**Pressure and the lattice parameter b of Co3NiSi8 (Cmmm)**

At which pressure does the lattice parameter b of Co3NiSi8 (Cmmm) reach 10.77 Å, within 0.01 Å? Calculations with MACE-MPA-0 in MACE answer this. We can compute results at 0, 5, 10 and 15 GPa, and at no other setting.

A first run at 5 GPa gives 10.68 Å. A value that is too low calls for a change of setting. Since pressure usually shortens the lattice parameters, the change went toward 0 GPa. This gave 10.77 Å. This meets the target of 10.77 Å within the tolerance. The search ends after two runs.